To find out at which share of Ir replaced by Ag the density of states near the Fermi level of Mn3IrN (Pm-3m) equals 0.596 states/eV per atom within 0.020 states/eV per atom, a series of PBE+rVV10L runs was made in VASP. All geometries were relaxed with PBE first, and the values here were calculated on those. Keep in mind that results exist only at 0, 33.3, 66.7 and 100 %.

Starting at 66.7 %, we get 0.770 states/eV per atom. The target is lower than that, but one point isn't enough to know which way to go. A run at 0 % gives 1.103 states/eV per atom.

Wrong direction. A run on the other side, at 100 %, comes out at 0.608 states/eV per atom. This is close enough to the target of 0.596 states/eV per atom, and the search ends after three runs.